Progress on screening crystals of space group Cm by minimum optical phonon frequency

We have 9 crystals of space group Cm and want one whose minimum optical phonon frequency is 139 cm⁻¹, give or take 2 cm⁻¹. The minimum optical phonon frequency is calculated with rVV10 in the unnamed plane-wave code, one candidate at a time.

We already have the bulk modulus for all candidates from earlier work, as follows.

\begin{tabular}{lr}
\hline
candidate & bulk modulus (GPa) \\
\hline
W3Te5Se & 41.27 \\
Ge7SnSe8 & 28.65 \\
Sb4TeSe5 & 37.31 \\
Sc3BiTe2Se4 & 34.43 \\
ZrHf2Se4S2 & 36.31 \\
NbMoS4 & 55.01 \\
W3Te5O & 40.48 \\
WMoTe2S2 & 44.03 \\
WMoTe4 & 40.04 \\
\hline
\end{tabular}

We lean on earlier results for crystals of space group Cm, in which a higher bulk modulus mostly goes together with a higher minimum optical phonon frequency.

1. First up is Sb4TeSe5, with a minimum optical phonon frequency of 38 cm⁻¹.
2. To bring the value up to the target, we chose a crystal with a higher bulk modulus, namely NbMoS4 at 55.01 GPa. The result is 139 cm⁻¹.

So this is the crystal we were looking for, and the search ends after two runs.